The lattice parameter c of NbSi4Ge2C3 (P3m1) as a function of pressure

At which pressure does the lattice parameter c of NbSi4Ge2C3 (P3m1) come to 17.26 Å, to within 0.03 Å? This question is addressed through GFN1-xTB calculations carried out in tblite. The runs are restricted to 0, 3, 6, 9 and 12 GPa, and no other settings are available.

The initial run was made at 0 GPa and produced 18.28 Å. The value obtained so far is too high. Since pressure usually shortens the lattice parameters, the next run was made at 3 GPa, which gives 17.34 Å. The last step went in the right direction but not far enough, so the next run was made further on, at 6 GPa. It gave 17.25 Å. The search is therefore complete, having required three runs in total.